The question here is which of 15 crystals of space group P3m1 has a Fermi velocity of 2.772 ×10⁵ m/s, to within 0.070 ×10⁵ m/s. I calculated the Fermi velocity of the candidates one after another with r2SCAN, using VASP. All calculations start from structures that I relaxed previously with LDA. For all candidates the mean atomic mass is available beforehand. I list it in the following table.

```
candidate  mean atomic mass (u)
ZrNbN2                    53.04
MnSiSb2                   81.64
CdSiAs2                   72.58
EuSiCO                    52.01
HfNbN2                    74.85
CdSiBi2                  139.61
HfMoAsC                   90.34
HfMoCO                    75.61
CdSiSb2                   96.00
HfMoCN                    75.11
CdSiP2                    50.61
BaSiCO                    48.36
TiNbN2                    42.20
HfMoPC                    79.36
MnFePt                   101.95
```

The choice of candidates was guided by earlier results for crystals of space group P3m1, in which a higher mean atomic mass was mostly accompanied by a higher Fermi velocity.

My first calculation was for BaSiCO, giving 2.445 ×10⁵ m/s. The result lies below the target, which calls for a higher mean atomic mass. I took ZrNbN2, at 53.04 u, and its calculation gave 2.818 ×10⁵ m/s. This crystal is therefore the one I was looking for.